Goal: find the biaxial strain in the (0001) plane at which Al3GaO6 (R-3) has a minimum direct gap of 4.415 eV within 0.040 eV, using PBEsol calculations in Quantum ESPRESSO 7.5. Sampling is restricted to -2, -1, 0, +1 and +2 %, with nothing in between.

The search begins at +1 %, with a result of 4.649 eV. Since the value is too high and a single run cannot tell the direction, +2 % is tried next, giving 4.387 eV. Target reached: +2 % gives 4.387 eV, close enough to 4.415 eV, after two runs in all. Between the runs, an interpolation places exactly 4.415 eV at about +1.89 %.